Which pressure brings the volume per atom of Ba2HfTiO6 (P4mm) to 13.0 Å³ within 0.1 Å³? Runs with r2SCAN in VASP answer this. The search is limited to 0, 5, 10 and 20 GPa. Runs at other settings are not possible.

We start at 5 GPa. The result is 13.3 Å³. So far the result is too high. We know that pressure lowers the volume per atom. This points to 10 GPa, which gives 13.0 Å³. At 10 GPa, the value is 13.0 Å³, close enough to 13.0 Å³. Total: two runs.